We look for the biaxial strain in the (001) plane that gives Ti2VWS8 (Cmm2) a volume per atom of 19.4 Å³, to within 0.1 Å³, using r2SCAN in VASP 6.6.1. The setup allows runs at 0, +1.2, +2.4 and +3.6 % and at no other settings.

At 0 % the calculation returns 18.8 Å³. The value so far is too low. Since stretching a crystal usually gives it more volume, the next run moves to +1.2 %, which gives 19.1 Å³. We fit a straight line to the last two runs, which hits the target near +2.4 %. The run at +2.4 %, closest to that, gives 19.4 Å³. This meets the target of 19.4 Å³, so no further runs are needed.